**Screening films that contain selenium for a specified surface energy**

The aim is to find, among 9 films that contain selenium, one with a surface energy of 0.24 J/m², within 0.02 J/m². Candidates are calculated one by one with PBE in VASP 6.6.1.

Earlier calculations give the mean nearest-neighbour distance of each candidate:

| candidate | crystal structure | film | mean nearest-neighbour distance (Å) |
|---|---|---|---|
| CaZn3Se4(010) | Amm2 | 10.1 Å | 2.422 |
| PtTeSe(11-20) | P3m1 | 9.8 Å | 2.529 |
| Na2Se(110) | antifluorite | 4.8 Å | 2.861 |
| MnCdSe2(11-20) | R3m | 6.4 Å | 2.531 |
| ZrHfSe4(11-20) | R-3m | 7.5 Å | 2.649 |
| ZnCdHgSe3(11-20) | P3m1 | 8.6 Å | 2.541 |
| CoPtSeO(11-20) | R3m | 4.7 Å | 2.020 |
| GaCuSe2(110) | I-42d | 8.0 Å | 2.389 |
| MgZn4SeS4(11-20) | R3m | 3.9 Å | 2.293 |

Earlier results for films that contain selenium show that those with a larger mean nearest-neighbour distance mostly have a lower surface energy. This guides the choice.

The search starts with ZnCdHgSe3(11-20), which gives 0.18 J/m². This is too low, so the next candidate has a smaller mean nearest-neighbour distance: PtTeSe(11-20), with 2.529 Å. It gives 0.74 J/m². To bring the value down, MnCdSe2(11-20) is taken next, with a larger mean nearest-neighbour distance of 2.531 Å. It gives 0.34 J/m². After three runs, no match was found. The results so far and the rule that guided the search place the wanted mean nearest-neighbour distance between 2.531 Å and 2.541 Å, and no untried candidate falls in that range. The closest result was that of ZnCdHgSe3(11-20), at 0.18 J/m².